I search for the number of layers that brings the minimum direct gap of HfSe2 (CdI2 type) to 2.37 eV ± 0.01 eV, calculating with HSE06@PBE in GPAW. Structures had been relaxed with PBE+D3(BJ) prior to these runs. Runs are available at 1, 2, 3 and 4 layers and at no other settings.

At 3 layers, the result is 2.34 eV.

The value is below the target. To find the direction, I run a second point at 1 layer, which gives 2.42 eV.

The target lies between the results at 1 layer and 3 layers, so I run 2 layers, between them. It gives 2.37 eV.

The value is close enough to 2.37 eV, so I end the search after three runs.